Among 11 crystals of four elements, we looked for an effective electron mass of 0.544 mₑ to within 0.020 mₑ, calculating one candidate at a time with r2SCAN in VASP 6.6.1. From earlier calculations we had the following values of band gap for the candidates.

```json
[
  {"candidate": "TiHg4GeSe8", "structure": "C2", "band gap (eV)": 1.01},
  {"candidate": "LuScAl2O6", "structure": "P2_1/c", "band gap (eV)": 3.70},
  {"candidate": "Zr2SiSnO8", "structure": "I-4m2", "band gap (eV)": 4.20},
  {"candidate": "CdHClO", "structure": "P6_3mc", "band gap (eV)": 3.09},
  {"candidate": "Hf2GeSnO8", "structure": "Pmmn", "band gap (eV)": 2.81},
  {"candidate": "CsLiSO", "structure": "P3m1", "band gap (eV)": 1.19},
  {"candidate": "Ba4BiPS", "structure": "I4mm", "band gap (eV)": 0.86},
  {"candidate": "Cd2Ge2AsP3", "structure": "C2", "band gap (eV)": 0.93},
  {"candidate": "Zn3CdHg2S6", "structure": "Cm", "band gap (eV)": 1.11},
  {"candidate": "Sc6AlInN8", "structure": "Pmm2", "band gap (eV)": 0.81},
  {"candidate": "Cu2HgSiTe4", "structure": "Ama2", "band gap (eV)": 0.30}
]
```

Among crystals of four elements, a larger band gap had mostly gone with a larger effective electron mass in earlier results, and we chose candidates accordingly.

The search began with Ba4BiPS. Its effective electron mass was 0.331 mₑ. This was too low, so a crystal with a larger band gap came next: Hf2GeSnO8, whose band gap is 2.81 eV. It gave 0.420 mₑ. Since the result was too low, we chose CdHClO, with a larger band gap (3.09 eV). Its result was 0.325 mₑ. For CdHClO, the value moved away from the target, which showed that the band gap was not the only factor. We carried on with the search. Since the result was too low, we chose Zr2SiSnO8, with a larger band gap (4.20 eV). Its result was 0.764 mₑ. The last two results, on a straight line, pointed to a band gap of about 3.64 eV. Among those left, LuScAl2O6 (3.70 eV) was nearest. Its result was 0.551 mₑ. This crystal met 0.544 mₑ, which ended the search after five runs.